Target: a Debye temperature of 493.08 K within 10.00 K, among 15 crystals that contain molybdenum. Each candidate is calculated in turn with PET-MAD-S 1.6 in UPET. Earlier calculations provide the mean nearest-neighbour distance of every candidate, listed below.

```
candidate   structure  mean nearest-neighbour distance (Å)
WMo2N3             Cm                                 2.17
Mo4C3            Cmmm                                 2.14
TaMo2CN2         P3m1                                 2.18
TiMo3CN3         P3m1                                 2.15
HfNbW2Mo2        Imm2                                 2.79
TaWMoN3            R3                                 2.19
TiMoSi2Ge2       F222                                 2.56
TiMoSi2          Pmmm                                 2.57
Ti3MoC4        I4/mmm                                 2.16
WMoSiC           Pmm2                                 2.29
TaMo3N4          P2/m                                 2.19
TaMoC2           C2/m                                 2.15
Ti2NbMoN4        P2/m                                 2.12
ZrMoSi2          R-3m                                 2.55
PtIrMo6         P-4m2                                 2.55
```

In earlier results for crystals that contain molybdenum, the Debye temperature is mostly lower where the mean nearest-neighbour distance is larger. Candidates are chosen accordingly. The first candidate is Ti3MoC4, with a Debye temperature of 803.21 K. Too high, hence a larger mean nearest-neighbour distance. TiMoSi2, at 2.57 Å, gives 418.05 K. This is too low, so a crystal with a smaller mean nearest-neighbour distance comes next: ZrMoSi2, with 2.55 Å. It gives 393.38 K. The result for ZrMoSi2 moved away from the target, against the rule of thumb, so mean nearest-neighbour distance is not all that counts. The search goes on. To bring the value up, WMoSiC with a smaller mean nearest-neighbour distance (2.29 Å) is calculated next: 439.41 K. The result is too low, so TaWMoN3 follows, with a smaller mean nearest-neighbour distance of 2.19 Å. It yields 495.48 K. The result is within the tolerance, and this crystal is the one sought.